The question is at which pressure the density of Na2S (antifluorite) reaches 2.00 g/cm³, to within 0.02 g/cm³. Calculations with CP2K 2026.2 at the PBE level are used to answer it. Calculations are, however, available only at 0, 2, 4 and 8 GPa, so the answer must be drawn from these settings alone.

Starting at 0 GPa, one obtains 1.79 g/cm³.
It is known that pressure raises the density. As the result obtained so far is too low, the search moves accordingly to 2 GPa, where the value is 1.90 g/cm³.
A linear estimate from the last two points places the target near 3.8 GPa, so the next run is at 4 GPa, the closest setting available. It gives 2.00 g/cm³.
This falls within the tolerance, and the search concludes after three runs.